## Looking among crystals of space group Cmcm that contain oxygen for one with the wanted bulk modulus

Which of these 12 crystals of space group Cmcm that contain oxygen has a bulk modulus of 124.4 GPa, within 5.0 GPa? To find out, I calculate the bulk modulus for one candidate at a time with MACE-MPA-0 in MACE. Here is the formation energy of each candidate, as known from earlier calculations:

| candidate | formation energy (eV/atom) |
|---|---|
| SrCuSO | -1.413 |
| Hf2ZnO5 | -3.125 |
| SrZnSO | -1.854 |
| SnSbClO2 | -1.388 |
| BaCdSO | -1.617 |
| BaCaTi2O6 | -3.216 |
| Na2TeO4 | -1.502 |
| Ba2SrO3 | -2.635 |
| Al2SiO5 | -3.004 |
| Na2SnO3 | -1.743 |
| Ca4SbPO | -1.674 |
| MgZr2O5 | -3.322 |

For crystals of space group Cmcm that contain oxygen, earlier results suggest that the formation energy and the bulk modulus mostly move in opposite directions: a higher formation energy tends to mean a lower bulk modulus. I chose the candidates with this in mind.

Starting with SrCuSO, the result was 53.9 GPa.

That is too low, so the next candidate has a lower formation energy: Ba2SrO3, with -2.635 eV/atom. It gave 67.4 GPa.

Too low, so the search moved to a lower formation energy. The next candidate, MgZr2O5 with -3.322 eV/atom, gave 127.4 GPa.

Since that is close enough to 124.4 GPa, this crystal is the one the search was meant to find, and the search ends after three runs.